Target: a volume per atom of 22.341 Å³ ± 0.100 Å³ for Se (C2/m). The setting varied is pressure, and each run is an r2SCAN calculation in VASP. The available settings are limited to 0, 1.5, 3, 4.5 and 6 GPa.

Starting at 0 GPa, the value obtained is 22.922 Å³.

The value so far is too high. Since pressure lowers the volume per atom, the next run used 3 GPa, which gave 21.835 Å³.

From a linear estimate the target should lie at roughly 1.6 GPa. The run is made at 1.5 GPa, the closest available setting, and returns 22.334 Å³.

As this is close enough to the target of 22.341 Å³, no further runs were needed.